There are 11 tin-doped crystals that contain phosphorus to choose from. We look for one with a change in volume per atom of 0.80 %, within 0.20 %. The change in volume per atom is calculated with HSE06 in the unnamed plane-wave code, one candidate at a time. Previous calculations provide the distance to the site's neighbours for all candidates. They are listed in the following table.

```
candidate   crystal structure                      defect  mean distance to neighbours (Å)
Sr2ZnBiP               P2_1/m  Sn-doped, cell of 30 atoms                            2.662
MoP                   WC type  Sn-doped, cell of 36 atoms                            2.591
Zn2PN3                 Cmc2_1  Sn-doped, cell of 36 atoms                            2.001
Al4Ga2P3N3               P3m1  Sn-doped, cell of 48 atoms                            2.421
Na2Ge3P3                 C2/m  Sn-doped, cell of 48 atoms                            2.718
AlP                 NiAs type  Sn-doped, cell of 72 atoms                            2.613
CuPN2                   I-42d  Sn-doped, cell of 40 atoms                            1.993
BP                   wurtzite  Sn-doped, cell of 72 atoms                            2.331
Ti2SbP               P6_3/mmc  Sn-doped, cell of 32 atoms                            2.826
Sc2BiP               P6_3/mmc  Sn-doped, cell of 32 atoms                            3.002
Na3InP2O8                C2/m  Sn-doped, cell of 56 atoms                            1.927
```

For tin-doped crystals that contain phosphorus, earlier results link two properties. A larger distance to the site's neighbours mostly comes with a smaller change in volume per atom. We pick candidates with this in mind. First comes Sn-doped Sr2ZnBiP. The calculated change in volume per atom is -0.17 %. The result is below the target. The next candidate should have a smaller distance to the site's neighbours. We take Sn-doped Al4Ga2P3N3, whose distance to the site's neighbours is 2.421 Å. It gives 1.14 %. A straight line through the last two results puts the target at a distance to the site's neighbours of about 2.484 Å. Of the remaining candidates, Sn-doped MoP comes nearest, with 2.591 Å. It gives 2.32 %. Here the rule of thumb does not hold. The result for Sn-doped MoP went the wrong way. The distance to the site's neighbours is not the only thing that counts. We try further candidates. We are above the target. Next is Sn-doped AlP, with a larger distance to the site's neighbours of 2.613 Å. Its result is 0.95 %. The value agrees with 0.80 % within the tolerance. So this crystal is the one we wanted.